## Setting the volume per atom of TaNbN2 (Pm) through the share of N replaced by C

I looked for the share of N replaced by C at which the volume per atom of TaNbN2 (Pm) reaches 12.024 Å³, within 0.010 Å³, by calculating it with MACE-MPA-0 in MACE 0.3.16. Only 0, 16.7, 66.7, 83.3 and 100 % can be used as settings.

I started at 100 %, which gives 12.285 Å³. First run: an extreme setting, and the value is too high. There is nothing further out in that direction, so the search moves the other way. 66.7 % gives 12.023 Å³. The value is within the tolerance, so the search was complete after two runs.